Finding the pressure that sets the change in volume per atom of HgTe (rock salt)

For HgTe (rock salt), the pressure is changed until the change in volume per atom is −6.06 %, within 0.20 %. All runs are done with r2SCAN in VASP. Only the values 1, 2, 3 and 4 GPa can be sampled in the calculations.

We start at 2 GPa. The result is −3.35 %.

Too high so far. To find the direction, a second run is made at 3 GPa, giving −4.84 %.

A linear estimate from the last two runs puts the target near 3.8 GPa. The closest setting is 4 GPa. It gives −6.17 %.

The result is within the tolerance, so the search stops. In total we made three runs.